For ReMoTe4 (P-6m2), we look for the pressure that brings the lattice parameter c to 13.18 Å, to within 0.01 Å, using PBE+D3(BJ) calculations in GPAW. Runs can be done only at 0, 1.5, 3 and 4.5 GPa, and at no other settings.

Run one is at 1.5 GPa and comes out at 13.25 Å.
So far the result is too high, and pressure usually shortens the lattice parameters. That points to 3 GPa, and the run there gives 13.18 Å.
This result is within tolerance, and the search is done.